Target: a mean nearest-neighbour distance of 2.018 Å, give or take 0.030 Å. Candidates: 14 crystals that contain tin. Method: PET-MAD-S 1.6+D3(BJ) in UPET 0.3.1, one crystal per run.

The mean atomic mass of every candidate is already known:

\begin{tabular}{lrr}
\hline
candidate & structure & mean atomic mass (u) \\
\hline
Na2MoSnO6 & R-3 & 35.7 \\
HfSnSe2S2 & P3m1 & 86.5 \\
MgSnO3 & R-3 & 38.2 \\
Ge2Sn2Se7S & Cm & 80.6 \\
MgAg2SnTe4 & I-4 & 108.6 \\
GeSnO4 & P-42\_1m & 42.6 \\
Sn4Se5S3 & Cm & 80.5 \\
GeSnSe3S & P3m1 & 76.7 \\
GeSnS4 & P3m1 & 53.3 \\
SnPbAsP & R3m & 108.0 \\
Ge2Sn & P-6m2 & 88.0 \\
SnO2 & Pa-3 & 50.2 \\
PtSnS4 & P2/m & 73.7 \\
ZnSnPbSe4 & I-4 & 101.0 \\
\hline
\end{tabular}

Among crystals that contain tin, a higher mean atomic mass has mostly gone with a larger mean nearest-neighbour distance in earlier results, so the search uses that.

Ge2Sn2Se7S first. Its mean nearest-neighbour distance is 2.575 Å. The result is above the target, so we move to a lower mean atomic mass. MgSnO3 has 38.2 u and gives 2.034 Å. That fits, so the search stops with this crystal after two runs.